The biaxial strain in the (010) plane at which Al2O3 (Pna2_1) attains a density of 3.72 g/cm³, within 0.01 g/cm³, is sought through calculations with r2SCAN in VASP. Values exist only at -2.4, -1.2, 0, +1.2 and +2.4 %, with no intermediate settings.

The first run, at 0 %, gives 3.78 g/cm³. It is known that stretching a crystal usually lowers its density. As the value obtained so far is too high, +2.4 % is chosen next and yields 3.67 g/cm³. A linear estimate places the target at about +1.3 %. The run at the nearest setting, +1.2 %, yields 3.72 g/cm³. This meets the target within the tolerance and concludes the search.

All runs are summarized below in the order in which they were carried out.

| strain (%) | density (g/cm³) |
|---|---|
| 0 | 3.78 |
| 2.4 | 3.67 |
| 1.2 | 3.72 |